Search for a given mean nearest-neighbour distance among crystals of three elements

The question addressed here is which of 12 crystals of three elements has a mean nearest-neighbour distance of 2.6398 Å, within 0.0300 Å. The mean nearest-neighbour distance is calculated for one candidate at a time with r2SCAN in the unnamed plane-wave code. The following table lists the candidates together with their mean atomic mass, which is already known.

| candidate | structure | mean atomic mass (u) |
|---|---|---|
| HfNb3N4 | I4/mmm | 64.2 |
| MgNiCu | P3m1 | 48.8 |
| MgZnO2 | Cmmm | 30.4 |
| AgAuSn | R3m | 141.2 |
| Si2N2O | Imm2 | 20.0 |
| Ta2Al3Pt | P6_3/mmc | 106.3 |
| Ga5Sb3As2 | Imm2 | 86.4 |
| BaNi2P2 | I4/mmm | 63.3 |
| Na2Cu4S3 | C2/m | 44.0 |
| TaSiC2 | P-6m2 | 58.3 |
| NaCo4Sb12 | Im-3 | 101.2 |
| Ba2Nb2O7 | C2/m | 52.0 |

For crystals of three elements, the mean atomic mass and the mean nearest-neighbour distance have been found to rise together in most cases, which informs the selection of the next candidate. For Ga5Sb3As2, the first candidate, the mean nearest-neighbour distance is found to be 2.5285 Å. This result is too low, so a crystal with a higher mean atomic mass is taken next: NaCo4Sb12, whose mean atomic mass is 101.2 u. It gives 2.5941 Å. A linear estimate from the last two results puts the target near a mean atomic mass of 111.5 u. Of the candidates still available, Ta2Al3Pt, at 106.3 u, is closest, and its calculation yields 2.6277 Å. Accordingly, this is the crystal sought, and no further candidates need to be examined.